**SnO2 (rutile): finding the biaxial strain in the (100) plane that gives a chosen minimum optical phonon frequency**

For SnO2 (rutile), the minimum optical phonon frequency depends on the biaxial strain in the (100) plane. Runs with PBEsol in VASP 6.6.1 are used to find where it equals 99 cm⁻¹, within 1 cm⁻¹. Calculations can be run only at the settings -0.75, 0, +0.75 and +1.5 %.

The search starts at 0 %, where the value is 103 cm⁻¹. The result lies above the target. A single run cannot reveal the trend, so the next run is at +1.5 %. The value there is 110 cm⁻¹. The last two runs define a straight line. It meets the target at roughly −0.86 %, so the next run is at −0.75 %. The value is 99 cm⁻¹. The result falls within the tolerance around the target. The search is complete after three runs.